Which of the crystals that contain nitrogen has the wanted minimum direct gap

Calculations with MS1 in VASP 6.6.1 are used to search 13 crystals that contain nitrogen. The target is a minimum direct gap of 4.8 eV, with a tolerance of 0.1 eV. One candidate is calculated at a time. The table below gives the formation energy of each candidate, taken from earlier calculations.

```
candidate  structure  formation energy (eV/atom)
MgGeN2         I-42d                     −0.6279
KN3             R-3m                     −0.0868
TiCdN2         I-42d                     −0.6721
Sc3GaInN5        R3m                     −1.1108
BeGeN2         I-42d                     −0.7026
TiZnN2         I-42d                     −0.8522
MgTiN2         I-42d                     −1.2899
NaN3            R-3m                     −0.0382
Sc3AlInN5        R3m                     −1.3315
YSc3InN5         R3m                     −1.4721
CaTiN2         I-42d                     −1.3772
LiN3            R-3m                     −0.0597
Mg3BN3        P4/mmm                     −0.8676
```

Among crystals that contain nitrogen, a higher formation energy mostly goes with a larger minimum direct gap. We use this to guide the search.

The first candidate is MgGeN2. Its minimum direct gap comes out as 3.1 eV.

Too low. We move to a higher formation energy and select NaN3, with −0.0382 eV/atom. There the value is 4.9 eV.

This crystal meets the requirement, and the search ends.